## Screening crystals of space group Immm that contain chlorine for a target formation energy

Question: which of 10 crystals of space group Immm that contain chlorine has a formation energy of −1.665 eV/atom, within 0.060 eV/atom? The formation energy is calculated for one candidate at a time with PET-OMat-S in UPET.

Known mean nearest-neighbour distance per candidate, taken from previous calculations:

| candidate | mean nearest-neighbour distance (Å) |
|---|---|
| Ag3BrCl2 | 2.80 |
| Cu5Br2Cl3 | 2.56 |
| K5NaMnCl8 | 2.84 |
| Rb4AgCl5 | 3.13 |
| Li4AgCl5 | 2.56 |
| Na4AgCl5 | 2.83 |
| Cu4AgCl5 | 2.49 |
| K4AgCl5 | 3.03 |
| Au3BrCl2 | 2.65 |
| Na5Br2Cl3 | 2.87 |

Among crystals of space group Immm that contain chlorine, those with a larger mean nearest-neighbour distance have mostly had a lower formation energy in earlier results. The choice follows this trend.

For Cu4AgCl5, calculated first, the result is −0.386 eV/atom. The result is too high. The next candidate is Na4AgCl5, with a larger mean nearest-neighbour distance of 2.83 Å. It gives −1.678 eV/atom. This crystal meets the target within tolerance, found after two runs. End of search.